Target: longitudinal speed of sound of 3.37 km/s, tolerance 0.09 km/s. Candidates: 13 crystals that contain cadmium. Method: PBE. Program: the unnamed code. Calculations are made one candidate at a time. For guidance, the previously known mean atomic mass of each candidate is listed.

| candidate | mean atomic mass (u) |
|---|---|
| CdSe (wurtzite) | 95.69 |
| Zn4Cd3HgSe8 (R3m) | 89.44 |
| MgZnCdTe3 (P3m1) | 97.48 |
| CrAlCdS4 (Imma) | 45.66 |
| Mg3CdSeS3 (Amm2) | 45.06 |
| Cd2Sn2AsP3 (C2) | 78.76 |
| ZnCdSiS4 (Imma) | 47.73 |
| ZnCdGeO4 (Pmma) | 44.92 |
| MgZn3Cd2O6 (C2) | 45.10 |
| CdSn2Te2Se (P3m1) | 114.00 |
| Ti2CdGeO6 (R3) | 37.68 |
| CaCdPF (P4/nmm) | 50.62 |
| ZnCd3SeS3 (Amm2) | 72.22 |

For crystals that contain cadmium, earlier results indicate that mean atomic mass and longitudinal speed of sound mostly move in opposite directions: a higher mean atomic mass goes with a lower longitudinal speed of sound. This relation is used to select candidates.

1. Candidate 1: ZnCdSiS4. Calculated longitudinal speed of sound: 5.17 km/s.
2. To lower the result, MgZnCdTe3 is chosen, whose mean atomic mass is higher (97.48 u). Its value is 3.41 km/s.

The search is complete: the crystal sought has been identified after two runs.